## Finding the right biaxial strain in the (0001) plane for a target density of Li2TaOsO6 (R3)

We want to find the biaxial strain in the (0001) plane at which Li2TaOsO6 (R3) has a density of 7.322 g/cm³, to within 0.020 g/cm³. The calculations use PBE in VASP 6.6.1. In this set of calculations, runs are possible at -2.4, -1.2, 0, +1.2 and +2.4 % and nowhere in between.

Starting at 0 %, we obtain 7.540 g/cm³.
We are too high at the moment. Recall that stretching a crystal usually lowers its density. Following that, we try +2.4 % next, which gives 7.332 g/cm³.
This lands close enough to 7.322 g/cm³, and we stop.